Question: at what shear strain between [0001] and [1-100] is the minimum direct gap of Al3Sb2As (P3m1) equal to 1.005 eV, within 0.008 eV? Method: HSE06@PBE calculations with GPAW. The crystal structures were relaxed beforehand with another method, PBEsol. Only the settings 0, +1.5, +3 and +4.5 % are available for runs.

We start at 0 % and get 1.064 eV. The first result, taken at an end of the range, was too high. That leaves settings on one side only, so we go on with +3 %, which yields 1.021 eV. From the last two runs, a linear estimate puts the target at about +4.1 %. At +4.5 %, the nearest available setting, the result is 0.983 eV. Neither +3 % nor +4.5 % lands within the tolerance, although their results lie on either side of 1.005 eV. Of the two, +3 % comes closest, with 1.021 eV. Linear interpolation suggests the target would be met at about +3.6 %.